The question is at what share of Si replaced by In the maximum gap near the Fermi level of SiS2 (P2_1/c) equals 3.10 eV, give or take 0.09 eV. Each run is an HSE06+D3(BJ) calculation in the unnamed code. The available settings are 0, 6.25, 12.5 and 25 %, and no others.

The search begins at 12.5 %, with a result of 2.62 eV.

That is too low. One run alone does not tell which way to go, so the next is at 6.25 %. It gives 3.13 eV. Close enough to the target of 3.10 eV. The search ends after two runs.